Among 9 crystals of four elements I want to find one with a band gap of 3.08 eV, within 0.20 eV. The band gap is computed with HSEsol in VASP 6.6.1 for one candidate after another. I should add that the structures themselves were relaxed earlier with PBEsol, not with the method used for these values.

The following table gives the mean atomic mass of the candidates, which is known beforehand.

| candidate | mean atomic mass (u) |
|---|---|
| ScAlB2N4 (P3m1) | 18.70 |
| Mg4TeSe2S (Pm) | 51.85 |
| Ca2ZrTiO6 (P4/mmm) | 31.52 |
| InCuW2O8 (P2) | 56.17 |
| Sr2MgWO6 (Fm-3m) | 47.94 |
| SiGeSn2Se8 (Cmm2) | 80.83 |
| Na2SrV4O12 (P4/nbm) | 27.86 |
| Ti2Nb3CrN6 (P3m1) | 42.54 |
| Mg2ZrTiO6 (Pmm2) | 28.37 |

Earlier results for crystals of four elements show that those with a higher mean atomic mass mostly have a smaller band gap. I use this to guide my choice.

To begin, I calculate Na2SrV4O12 and obtain a band gap of 4.43 eV.

Since the value lies above the target, I choose a crystal with a higher mean atomic mass. This is Ti2Nb3CrN6 (42.54 u), which gives 0.00 eV.

From a linear estimate based on the last two results, the target should lie near a mean atomic mass of 32.33 u. The closest remaining candidate is Ca2ZrTiO6 (31.52 u). It gives 3.04 eV.

This is near enough to 3.08 eV, and I take this crystal as the one sought.